### Search over biaxial strain in the (001) plane for a chosen volume per atom in KMnCu3S4 (P-43m)

Aim: find the biaxial strain in the (001) plane at which KMnCu3S4 (P-43m) has a volume per atom of 21.281 Å³, within 0.020 Å³. Calculations with MACE-MPA-0 in MACE. Available settings for the runs: -0.75, 0, +0.75 and +1.5 %. No other values can be run.

Starting at 0 %, the result is 21.190 Å³. With the value too low, +1.5 % is taken next, since stretching a crystal usually gives it more volume. Obtained: 21.402 Å³. A straight line through the last two runs reaches the target at about +0.64 %. Nearest available setting +0.75 %: 21.293 Å³. That meets the target 21.281 Å³ within tolerance. Search stopped after three runs.